Which of 15 crystals that contain germanium has a minimum direct gap of 1.08 eV, within 0.10 eV? The minimum direct gap is calculated with PBEsol in VASP 6.6.1, one candidate at a time. The candidates and their known mean atomic masses:

| candidate | mean atomic mass (u) |
|---|---|
| HfGe4SnO8 (P2/m) | 51.12 |
| CsKGe2Cl6 (P4/mmm) | 53.00 |
| SiGeSnCO8 (Imm2) | 29.95 |
| Si2Ge (I-4m2) | 42.93 |
| GeO2 (Pbca) | 34.88 |
| AlCuGeSe4 (I-4) | 68.43 |
| WGeO5 (Pmm2) | 48.07 |
| HfGeO4 (Pmmn) | 52.52 |
| HfGeO4 (P2_1/c) | 52.52 |
| CaGe6N8 (Imm2) | 39.19 |
| Zr2HfGeO8 (Pmm2) | 46.80 |
| SiGe6O8 (F-43m) | 39.46 |
| GeO2 (P6_322) | 34.88 |
| Ti3GeO8 (C222) | 28.69 |
| Na2MgGeO4 (C2/m) | 25.86 |

Earlier results for crystals that contain germanium show that those with a higher mean atomic mass mostly have a smaller minimum direct gap. This guides the choice here.

Calculated first, AlCuGeSe4 has a minimum direct gap of 0.97 eV.

To bring the value up, HfGeO4 (Pmmn) follows, whose mean atomic mass of 52.52 u is lower. Result: 1.18 eV.

The match to 1.08 eV identifies this crystal as the one sought. Two runs were made in all.